For Mo4TeSe4S3 (Cm), we search for the strain along [010] under uniaxial stress that yields a band gap of 0.838 eV within 0.009 eV, running GFN1-xTB calculations in tblite. We take the geometries from an earlier relaxation with r2SCAN+D3(BJ). We restrict the runs to -1.6, -0.8, 0, +0.8 and +1.6 %, and no intermediate settings are computed.

At 0 %, the first calculation yields 0.879 eV.

The first value is too high, but the way down is not yet clear. A run at -1.6 % gives 0.966 eV.

The linear estimate from the last two runs points to about +0.75 %. We run the nearest available setting, +0.8 %, and obtain 0.832 eV.

With this result inside the tolerance, the search concludes.

The next table sets out each of these runs in the order in which they were performed.

| strain (%) | band gap (eV) |
|---|---|
| 0 | 0.879 |
| -1.6 | 0.966 |
| 0.8 | 0.832 |